The aim is to find, among 8 crystals of four elements, a crystal whose effective electron mass comes to 0.207 mₑ within 0.020 mₑ. The effective electron mass of one candidate at a time is calculated with PBE in VASP. Earlier calculations supply the minimum direct gap of the candidates, and the table below gathers these values.

| candidate | minimum direct gap (eV) |
|---|---|
| LaSc2BiO6 (P3m1) | 2.0 |
| CaZrIn2O6 (R32) | 2.7 |
| YTi2TaO8 (I-4m2) | 2.7 |
| LiSn2BiO6 (P4/mmm) | 2.5 |
| Zn3CdTeSe3 (Pmm2) | 0.7 |
| ScAlCu2O4 (C2/m) | 2.0 |
| HfSiN2O (Cc) | 3.8 |
| SiGe3Sn2N8 (Pm) | 1.2 |

The choice of candidates followed a trend seen in earlier results for crystals of four elements, where a larger minimum direct gap mostly comes with a larger effective electron mass.

The search begins with YTi2TaO8, and the calculation gives 1.070 mₑ. To bring the value down, the search turns to Zn3CdTeSe3, which has a smaller minimum direct gap of 0.7 eV. Its result is 0.071 mₑ. The last two results, joined by a straight line, point to a minimum direct gap of about 1.0 eV. Since SiGe3Sn2N8 comes nearest among those left, with 1.2 eV, it is calculated next and gives 0.217 mₑ. This crystal is therefore the one the search was looking for, found after three runs.